### Screening crystals that contain iron by volume per atom

We look for a crystal among 9 crystals that contain iron with a volume per atom of 10.66 Å³. A deviation of up to 0.40 Å³ is accepted. Each candidate is calculated separately with SIESTA at the LDA level. Known values of mean atomic mass for the candidates:

| candidate | structure | mean atomic mass (u) |
|---|---|---|
| FeNi | Pmmn | 57.27 |
| FeSe | NiAs type | 67.41 |
| FePt3 | Cu3Au type | 160.27 |
| Cs2FeCl4 | I4/mmm | 66.21 |
| TaFe | CsCl type | 118.40 |
| YFe5 | P6/mmm | 61.36 |
| FeCoTe2 | P-4m2 | 92.49 |
| FeO | I4/mmm | 35.92 |
| NbFeIr2O8 | Imm2 | 55.10 |

Among crystals that contain iron, a higher mean atomic mass mostly goes with a larger volume per atom. This comes from earlier results. It helps us pick the next candidate.

Candidate 1 is FeO. It gives 9.30 Å³. This is too low. So we pick a crystal with a higher mean atomic mass: NbFeIr2O8, at 55.10 u. It gives 10.09 Å³. A linear estimate from the last two points suggests a mean atomic mass near 68.94 u. The closest remaining crystal is FeSe, at 67.41 u. The result is 14.58 Å³. From a linear estimate, the target sits at a mean atomic mass of about 56.66 u. FeNi (57.27 u) is the closest candidate left. We get 10.39 Å³. This crystal matches the target within the tolerance. The search is done.